**Which strain along [001] under uniaxial stress gives GeSe2 (I-42d) the minimum direct gap we want**

Take GeSe2 (I-42d). Which strain along [001] under uniaxial stress gives it a minimum direct gap of 1.630 eV, to within 0.004 eV? We'll find out by running PBE in GPAW. We can't pick any setting we like. We can run at 0, +1.5, +3 and +4.5 %, and only there.

Let's begin at 0 %. We get 1.680 eV. The first run used the extreme setting. Its value came out too high. That leaves one direction. We try +3 % and get 1.631 eV. This one is within the tolerance. So we are finished. It took two runs.